### Screening of crystals that contain arsenic for a target mean nearest-neighbour distance

It is to be found which of 11 crystals that contain arsenic reaches a mean nearest-neighbour distance of 2.470 Å to within 0.020 Å. For this, GFN1-xTB calculations in tblite 0.8.0 are run on one candidate at a time. For all candidates, the mean atomic mass is known in advance. The values are given in the following table.

```
candidate    structure  mean atomic mass (u)
Al3GaSbAs3        Pmm2                  62.1
In4AsP3           R-3m                  78.4
B4AsPN2             P1                  22.1
Ga7Sb2As5          R3m                  79.0
AlIn2AsP2         P3m1                  65.6
Al2Ga4As3P3       P3m1                  54.2
In4SbAs2P           Cm                  95.2
Al2Ga2AsP2N         Cm                  43.0
Al3InAsP3           Cm                  45.5
Ga3As2P             Cm                  65.0
Al2In3As4N         R3m                  71.2
```

Among crystals that contain arsenic, a higher mean atomic mass has mostly been found together with a larger mean nearest-neighbour distance in earlier results. The choice of the next candidate is guided by this.

A first calculation was made for In4AsP3, giving 2.690 Å.

The last result lies above the target, which points to a crystal with a lower mean atomic mass. Al3GaSbAs3, at 62.1 u, produces 2.441 Å.

Drawing a straight line through the last two results gives a mean atomic mass of about 64.0 u for the target. Among those left, Ga3As2P (65.0 u) is nearest, and it yielded 2.463 Å.

This is the crystal that was looked for, and no further candidates are examined. In total, three runs were required.